# Search of crystals of three elements by Young's modulus

Among 11 crystals of three elements, which one has a Young's modulus of 72 GPa, within 10 GPa? Calculations with PBEsol in CP2K 2026.2 check one candidate at a time. The table below gives the volume per atom for each candidate. The values come from earlier calculations.

```
candidate	volume per atom (Å³)
BaTaO3 (cubic perovskite)	13.438
Zr3TaC4 (Pm-3m)	12.180
LaTeF (P4/nmm)	23.266
Ge4TeSe3 (R3m)	23.965
Cs5Sr2Bi3 (I4/mmm)	51.046
LiInSe2 (I4_1/amd)	21.977
AlWN2 (P3m1)	11.047
CsCaBr3 (cubic perovskite)	36.253
RbClO3 (R3m)	17.886
BaSrCa8 (P4/m)	44.765
CdPbTe2 (R-3m)	31.075
```

Earlier results for crystals of three elements help here. In these, the Young's modulus is mostly lower when the volume per atom is larger.

The first candidate is BaTaO3. Its Young's modulus comes out as 264 GPa. The result is above the target. We pick a crystal with a larger volume per atom. This is CdPbTe2, at 31.075 Å³. It gives 55 GPa. The value is too low. A smaller volume per atom should help, so we try Ge4TeSe3 (23.965 Å³). It gives 71 GPa. This crystal matches the target. The search ends.